Among 10 crystals of space group P3m1 that contain nickel, one with a density of 8.6 g/cm³, within 0.2 g/cm³, is wanted. The calculations are done with PBE in VASP 6.6.1, candidate by candidate. The following table shows the known mean atomic mass of each candidate.

```
candidate    mean atomic mass (u)
AlNiPt                       93.6
CoNiSeS                      57.2
NiAuSn2                     123.3
InNiCu                       79.0
FeCoNi                       57.8
CoNiPCl                      46.0
NiPt4Si5                     97.9
MnFe2Ni                      56.3
CoNi2Ir3Si3                  93.0
TiAl2Ni                      40.1
```

The choice of candidate is guided by earlier results for crystals of space group P3m1 that contain nickel, in which a higher mean atomic mass mostly came with a higher density.

A first calculation for AlNiPt gives 11.3 g/cm³. Since the result is above the target, we look for a lower mean atomic mass. FeCoNi, at 57.8 u, gives 8.6 g/cm³. That is close enough to 8.6 g/cm³, and the search among the crystals is complete.